The Young's modulus across crystals that contain carbon and the search for a chosen value

Which of 12 crystals that contain carbon reaches a Young's modulus of 402.72 GPa, within 10.00 GPa? To answer this, the Young's modulus is calculated with PET-OMAD-S in UPET, one candidate after another.

The formation energy of each candidate, known from earlier calculations, is listed in the following table.

```json
[
  {"candidate": "Si3GeSnC3 (C2)", "formation energy (eV/atom)": 0.241},
  {"candidate": "TaNb4C5 (R-3m)", "formation energy (eV/atom)": -0.641},
  {"candidate": "Y6GaPbBC (P4mm)", "formation energy (eV/atom)": -0.482},
  {"candidate": "Hf6CN5 (C2/m)", "formation energy (eV/atom)": -1.821},
  {"candidate": "TiRuMo2CN (Pmm2)", "formation energy (eV/atom)": -0.387},
  {"candidate": "NbC (zinc blende)", "formation energy (eV/atom)": 0.037},
  {"candidate": "Hf2SiC (R-3m)", "formation energy (eV/atom)": -0.811},
  {"candidate": "ZnGeSeC (R3m)", "formation energy (eV/atom)": 0.188},
  {"candidate": "Zr2HfCN2 (C2)", "formation energy (eV/atom)": -1.688},
  {"candidate": "Zr2HfCN2 (P3m1)", "formation energy (eV/atom)": -1.681},
  {"candidate": "Hf3TiCN3 (P4mm)", "formation energy (eV/atom)": -1.724},
  {"candidate": "Zr2SiC (Pmc2_1)", "formation energy (eV/atom)": -0.582}
]
```

Earlier results for crystals that contain carbon show that those with a higher formation energy mostly have a lower Young's modulus, and this trend guides the choice of candidates. For the first candidate, TaNb4C5, the result is 356.01 GPa. This falls short of the target, and the search therefore turns to a crystal with a lower formation energy, namely Hf2SiC (-0.811 eV/atom). Its result is 199.38 GPa. With Hf2SiC, the result moves away from the target rather than towards it, indicating that the formation energy is not the whole story. The search continues with the remaining candidates. With the value too low, the next choice is Hf3TiCN3, which has a lower formation energy of -1.724 eV/atom and gives 404.66 GPa. This is accordingly the crystal that the search set out to find.